The question here is which of 10 crystals that contain bismuth has an effective electron mass of 0.18 mₑ, within 0.02 mₑ. The effective electron mass is calculated with PBE+D3(BJ) in VASP 6.6.1, one candidate at a time. Earlier calculations give the minimum direct gap for every candidate, as listed in the following table.

```
candidate	structure	minimum direct gap (eV)
CuBiSCl2	Cmcm	0.68
Bi2SeS2	Pm	0.49
BiSeI	Pnma	1.48
AuBiCl4	C2/m	1.09
Bi2Te2Se	R3m	0.37
BiSbI3Cl3	P3	2.18
Nb2BiSbCl16	C2	1.58
BiClO	P4/nmm	2.95
AlBiTeSe2	R3m	0.69
BiSb3Te3S3	R3m	0.36
```

In earlier results for crystals that contain bismuth, the minimum direct gap and the effective electron mass mostly rise together, those with a larger minimum direct gap having a larger effective electron mass. We follow this trend in choosing. Starting with BiSbI3Cl3, we obtain 0.46 mₑ. Since the result is too high, we move to Nb2BiSbCl16, whose minimum direct gap of 1.58 eV is smaller. Its result is 2.37 mₑ. Against expectation, Nb2BiSbCl16 moved away from the target, a reminder that the minimum direct gap is only a rough guide. Being above the target, this points to a smaller minimum direct gap, so we try Bi2Te2Se at 0.37 eV. It yields 0.10 mₑ. That falls short, so a crystal with a larger minimum direct gap is next. For Bi2SeS2, with a minimum direct gap of 0.49 eV, we find 0.18 mₑ. That settles the search: this crystal is the one that was looked for.